**A crystal with a chosen maximum zone-centre phonon frequency without LO shift among crystals of three elements**

Among 10 crystals of three elements, the task is to find one with a maximum zone-centre phonon frequency without LO shift of 416 cm⁻¹, within 20 cm⁻¹. Candidates were run with PBEsol in VASP, one by one.

Earlier calculations give the following values of mean nearest-neighbour distance for the candidates.

| candidate | structure | mean nearest-neighbour distance (Å) |
|---|---|---|
| Rb2MnF6 | Fm-3m | 2.080 |
| YPtBi | half-Heusler | 2.879 |
| BaSrBi6 | P4/mmm | 3.534 |
| ScPtSb | half-Heusler | 2.733 |
| CsSnAs | P6_3mc | 2.994 |
| AlCuO2 | R3m | 1.824 |
| LiGaPd2 | Heusler | 2.584 |
| MgZnTe2 | Pmn2_1 | 2.670 |
| PbTiO3 | cubic perovskite | 2.123 |
| ZrTiO4 | I4_1/a | 1.895 |

The choice is guided by earlier results for crystals of three elements. In these, crystals with a larger mean nearest-neighbour distance mostly have a lower maximum zone-centre phonon frequency without LO shift.

The first candidate is BaSrBi6, whose maximum zone-centre phonon frequency without LO shift comes out at 118 cm⁻¹. The value falls short, which points to a crystal with a smaller mean nearest-neighbour distance. Next is YPtBi (2.879 Å), giving 164 cm⁻¹. That is too low, so a crystal with a smaller mean nearest-neighbour distance comes next: PbTiO3, with a mean nearest-neighbour distance of 2.123 Å. It gives 487 cm⁻¹. Since the value is too high, the next candidate should have a larger mean nearest-neighbour distance. That is LiGaPd2, at 2.584 Å, and it yields 418 cm⁻¹. The search is finished: this is the crystal that was sought, found after four runs.